We want to know at what strain along [110] under uniaxial stress the minimum direct gap of ZnSe (zinc blende) comes to 2.354 eV, give or take 0.005 eV. To find out, we run HSE06 in the unnamed code. Before running these calculations, we relaxed all structures with r2SCAN. Runs can only be done at the following settings: 0, +0.75, +1.5 and +2.25 %.

Starting at +0.75 %, we obtain 2.391 eV. Since the value is too high and one run gives no direction, we try 0 % next, which gives 2.426 eV. A straight line through the last two runs reaches the target at about +1.54 %. The nearest setting available is +1.5 %, which gives 2.356 eV. The result lies within the tolerance, which completes the search.